The volume per atom of ZrMnAu (C2/m) was to be brought to 17.09 Å³, within 0.01 Å³, by choice of the biaxial strain in the (010) plane. The runs used PBEsol in VASP. Runs were possible only at the following settings: -3, -2, -1 and 0 %.

At 0 %, the first run gave 17.16 Å³.

Because stretching a crystal usually gives it more volume and the value so far was too high, the setting -2 % was tried next. It gave 17.05 Å³.

From the last two runs, a linear estimate pointed to about -1.3 %. At -1 %, the nearest setting available, the result was 17.09 Å³.

The result fell within the tolerance, and no further runs were needed.